### Finding the pressure at which CaVO3 (cubic perovskite) reaches a target mean nearest-neighbour distance

Using VASP 6.6.1 with PBE, we search for the pressure that gives CaVO3 (cubic perovskite) a mean nearest-neighbour distance of 2.031 Å, accepting any result within 0.002 Å of this value. The setup permits computations at 0, 3, 6, 9 and 12 GPa, and no further settings are included in the series.

A first calculation at 12 GPa gives a value of 2.021 Å. As the current result is too low and pressure usually brings the atoms closer together, the search continues on the side this indicates, with 9 GPa. That run gives 2.030 Å. This lies within the tolerance around the target of 2.031 Å, so the search ends here after two runs.